Using GFN1-xTB in tblite, we calculate the lattice parameter a of candidates from a set of 9 crystals of space group P31m that contain nitrogen, one at a time, until one lies within 0.1000 Å of 5.4152 Å. Each candidate comes with a known mean atomic mass, listed below.

```
candidate	mean atomic mass (u)
In6As5N	89.79
Al6As3P2N	38.55
B6As2PN3	23.97
In6As3P2N	82.47
YGa3In2N6	50.98
Ga6As3P2N	59.92
B6PN5	13.82
B6As5N	37.79
AlB5N6	13.76
```

Within crystals of space group P31m that contain nitrogen, earlier results link the two properties. Crystals with a higher mean atomic mass mostly have a larger lattice parameter a, and we pick the next candidate with this in mind.

For B6PN5, the first crystal we try, the result is 4.6375 Å. Too low. We pick B6As5N, whose mean atomic mass is higher at 37.79 u, and obtain 5.5331 Å. We are above the target. The next crystal, B6As2PN3, has a lower mean atomic mass (23.97 u) and gives 5.1732 Å. After three runs, the search ends without a match. Going by the results so far and the rule we used to choose candidates, the crystal we want should have a mean atomic mass between 23.97 u and 37.79 u, but none of the untried candidates falls in that range. The closest result was the one for B6As5N, at 5.5331 Å.